## Pressure needed for a chosen volume per atom in LiYZn6P5 (I4mm)

We looked for the pressure at which the volume per atom of LiYZn6P5 (I4mm) comes to 17.11 Å³, allowing a tolerance of 0.03 Å³. Each run used PBE+D3(BJ) in VASP 6.6.1. Calculations are available only at the following settings: 0, 0.5, 1 and 1.5 GPa.

At 0 GPa, the starting point, the result is 17.28 Å³. The value so far is too high. Since pressure lowers the volume per atom, the next setting to try is 1 GPa, which gives 16.94 Å³. A straight-line estimate through the last two runs lands at about 0.50 GPa. Since 0.5 GPa is the nearest available setting, that was run next, giving 17.10 Å³. This is within the tolerance of the target, so the search stops here after three runs.